The density across crystals that contain hafnium and a match to the target

Here is how I searched 9 crystals that contain hafnium for a density of 5.793 g/cm³, to within 0.080 g/cm³. Each candidate was calculated separately with CHGNet 0.3.0 in the chgnet package. The table below gives the mean atomic mass of each candidate, known before the search.

```
candidate   structure  mean atomic mass (u)
ZrHf2TiO8       P-42m                  52.0
Hf3SnO8         P-43m                  65.2
HfTiO4             C2                  48.4
HfVO4            Cmmm                  48.9
HfTiSiC           R3m                  66.6
Sr3HfSnO7        I4mm                  56.0
Sr3ZrHf2O9     P4/mmm                  57.0
HfMoO5           I4mm                  50.6
ZrHfTi2O8        C2/m                  41.1
```

The choice was guided by earlier results on crystals that contain hafnium: those with a higher mean atomic mass mostly also have a higher density.

The first crystal I calculated was Sr3HfSnO7, which gave 6.256 g/cm³. That was too high. I tried ZrHf2TiO8 next, with a mean atomic mass of 52.0 u, which is lower, and found 7.839 g/cm³. With ZrHf2TiO8 I ended up further from the target, which the rule of thumb didn't predict. Other factors besides mean atomic mass must matter. I kept going. Being too high, the value points to a lower mean atomic mass. Accordingly, ZrHfTi2O8 (41.1 u) is calculated next, giving 5.777 g/cm³. That makes this the crystal I was after, matching 5.793 g/cm³ closely enough.